# Search among crystals that contain ruthenium for a wanted density of states near the Fermi level

Calculations with r2SCAN+rVV10 in VASP 6.6.1 were run one candidate at a time to find which of 11 crystals that contain ruthenium had a density of states near the Fermi level of 0.78 states/eV per atom, within 0.03 states/eV per atom. All structures used here had first been relaxed with PBEsol. The following table lists the mean atomic mass, already known for each candidate.

| candidate | mean atomic mass (u) |
|---|---|
| Sr2TaRuO6 (C2/m) | 55.33 |
| HgRuAs2 (R3m) | 112.88 |
| Co2Cu2Ru (I4/mmm) | 69.21 |
| RuMoN2 (P6_3/mmc) | 56.26 |
| Ta2NbRu3 (P4/mmm) | 126.34 |
| Ru5Si3Ge2 (P2/m) | 73.49 |
| Sr2NbRuO6 (P4/mmm) | 46.52 |
| LaRu2P2 (I4/mmm) | 80.60 |
| CoNiRu2 (Pmmm) | 79.94 |
| Sr2ZrRuO6 (P4/mmm) | 46.35 |
| Ca2TiRuO6 (P4/mmm) | 32.51 |

For crystals that contain ruthenium, earlier results had shown that the mean atomic mass and the density of states near the Fermi level mostly rose together, with a higher mean atomic mass giving a higher density of states near the Fermi level. We relied on this when choosing.

The first candidate was Ca2TiRuO6, whose density of states near the Fermi level came out at 0.15 states/eV per atom. The result was below the target, and we moved to a higher mean atomic mass with LaRu2P2 (80.60 u), which gave 0.46 states/eV per atom. The value fell short of the target, so the search turned to a crystal with a higher mean atomic mass, HgRuAs2 at 112.88 u. The result was 0.80 states/eV per atom. With this result close enough to 0.78 states/eV per atom, the search among the crystals was complete.